# Searching among crystals that contain oxygen for a crystal with a chosen density of states near the Fermi level

Target for this search: a density of states near the Fermi level of 0.20 states/eV per atom, within 0.02 states/eV per atom, among 9 crystals that contain oxygen. Candidates are calculated in turn with N12 in VASP.

Earlier calculations already provide mean nearest-neighbour distance for all candidates, summarised in this table.

\begin{tabular}{lr}
\hline
candidate & mean nearest-neighbour distance (Å) \\
\hline
Pb2SO (Pmma) & 2.68 \\
BeCu3O4 (P-43m) & 1.75 \\
BaGeO3 (cubic perovskite) & 2.11 \\
VO2 (rutile) & 1.90 \\
As2SeO2 (I4/mmm) & 2.27 \\
BaCu3O4 (Cmmm) & 2.03 \\
Sr2LiRuO6 (I4/m) & 2.03 \\
Ba2LiRuO6 (Fm-3m) & 2.09 \\
Ca2LiRuO6 (I4/m) & 1.98 \\
\hline
\end{tabular}

Guiding the choice is a rule from earlier results for crystals that contain oxygen: as mean nearest-neighbour distance rises, density of states near the Fermi level mostly falls.

Starting with Ba2LiRuO6, the calculation gives 0.59 states/eV per atom.

Too high. Next is Pb2SO, whose mean nearest-neighbour distance of 2.68 Å is larger, with a result of 0.04 states/eV per atom.

Too low. Next is As2SeO2, whose mean nearest-neighbour distance of 2.27 Å is smaller, with a result of 0.06 states/eV per atom.

Since the result is too low, BaGeO3 is chosen next for its smaller mean nearest-neighbour distance of 2.11 Å, and it gives 0.19 states/eV per atom.

That matches 0.20 states/eV per atom closely enough, so the search stops after four runs.